The question: at which biaxial strain in the (001) plane does the volume per atom of Ba3ZrTi2O9 (P4mm) reach 13.460 Å³, within 0.030 Å³? We answer it with PET-OMAD-S calculations in UPET. Runs are possible only at 0, +0.75, +1.5 and +2.25 %.

We start at 0 %. The result is 13.308 Å³. The current result is too low. We know that stretching a crystal usually gives it more volume. So we move to +1.5 %. The result there is 13.537 Å³. From the last two runs, a linear estimate gives about +1.00 %. The closest setting we can use is +0.75 %. This gives 13.399 Å³. Result: no setting works. +0.75 % and +1.5 % sit next to each other and bracket 13.460 Å³. Neither is close enough. The nearest is +0.75 % at 13.399 Å³. Interpolating linearly between them gives about +1.08 %.